**Choice of biaxial strain in the (0001) plane for a target mean nearest-neighbour distance in GaIn3SbP3 (R3m)**

Task: find the biaxial strain in the (0001) plane that brings the mean nearest-neighbour distance of GaIn3SbP3 (R3m) to 2.4908 Å (tolerance 0.0008 Å). Method: r2SCAN, program: the unnamed code. Admissible settings: -1.5, -1, -0.5 and 0 %. No intermediate values can be computed.

A first calculation at 0 % returns 2.5016 Å. The value so far is too high. Since stretching a crystal usually moves its atoms apart, the next run uses −0.5 %. It gives 2.4964 Å. From the last two runs, a straight line puts the target near −1.04 %. Taking the closest setting, −1 %, gives 2.4913 Å. The deviation from the target 2.4908 Å is within the tolerance. The search ends here.